The question is which of 10 crystals that contain magnesium has a band gap of 2.352 eV, within 0.100 eV. The band gap is calculated with revPBE in GPAW, one candidate at a time. The geometries come from an earlier relaxation with LDA.

The mean atomic mass of each candidate is already known and is listed below.

\begin{tabular}{lrr}
\hline
candidate & structure & mean atomic mass (u) \\
\hline
MgZn2CdO4 & P4/mmm & 41.4 \\
Mg3Cd4HgTe8 & Pm & 109.0 \\
CeMg2Cu9 & P6\_3/mmc & 63.4 \\
LaMg2Cu9 & P6\_3/mmc & 63.3 \\
MgGeN2 & Pna2\_1 & 31.2 \\
Mg2CdO3 & P-3m1 & 34.8 \\
Mg3Cd4HgSe8 & Pm & 84.7 \\
Mg3Cd4HgS8 & Pm & 61.2 \\
MgSiN2 & Pna2\_1 & 20.1 \\
Mg2SiGeN4 & Pc & 25.7 \\
\hline
\end{tabular}

Among crystals that contain magnesium, a higher mean atomic mass has mostly come with a smaller band gap in earlier results, which guides the selection.

For LaMg2Cu9, the first candidate, the band gap comes out as 0.000 eV.

This result is too low, so a crystal with a lower mean atomic mass is taken next: MgSiN2, with a mean atomic mass of 20.1 u. It gives 4.339 eV.

Drawn through the last two results, a straight line meets the target at a mean atomic mass of about 39.9 u. Nearest among those left is MgZn2CdO4, at 41.4 u. It yields 0.274 eV.

The last two results, joined by a straight line, point to a mean atomic mass of about 30.5 u. Of the remaining crystals, MgGeN2, with 31.2 u, is closest and gives 3.049 eV.

A linear estimate from the last two results places the target near a mean atomic mass of 33.8 u. The closest remaining candidate is Mg2CdO3 (34.8 u), which gives 2.361 eV.

With this value inside the tolerance, the search is complete after five runs.